## Matching a desired density within a set of crystals that contain oxygen

The question here is which of 13 crystals that contain oxygen has a density of 5.288 g/cm³, within 0.100 g/cm³. The density is calculated one candidate at a time with PBE in VASP 6.6.1.

To guide the choice, the table below gives the known mean atomic mass of every candidate.

```
candidate	mean atomic mass (u)
ZnSeO4 (Cmcm)	35
LaTiO3 (cubic perovskite)	47
ZnBi2O6 (Pmn2_1)	64
SiGeN2O (Cm)	29
Ag2SiO3 (Cmcm)	49
ScInO3 (Cm)	42
BaSc2NbO6 (R32)	42
FeNi2PO6 (R3)	30
Sc2CdO4 (I-4)	38
Y2TaNbO8 (C2)	48
MgIn2SnO6 (P-6m2)	47
BaMgTi2O6 (Amm2)	35
YGa2InO6 (R3)	44
```

In earlier results for crystals that contain oxygen, crystals with a higher mean atomic mass were mostly found to have a higher density. This is taken into account when selecting the next candidate.

A first calculation, for ZnSeO4, yields 4.455 g/cm³. This is too low, so a crystal with a higher mean atomic mass is next: ScInO3, whose mean atomic mass is 42 u. It gives 5.298 g/cm³. It matches the target of 5.288 g/cm³ within the tolerance, and the search stops after two runs.